**LiF (rock salt): effective electron mass against share of F replaced by Cl**

For LiF (rock salt), the effective electron mass should be 0.69 mₑ, within 0.02 mₑ. Which share of F replaced by Cl gives this? PBEsol calculations in Quantum ESPRESSO are used to find out. The available settings are 0, 25, 50, 75 and 100 %, and no others.

First run: 100 %. Result: 0.46 mₑ. Run one used an end setting and came out too low. That leaves settings on one side only. Next is 75 %, which gives 0.50 mₑ. The last step helped, but more is needed. So the next run is at 50 %. It gives 0.54 mₑ. This moved toward the target, but not far enough. The next run is at 25 %. It gives 0.69 mₑ. This is within the tolerance. The search ends.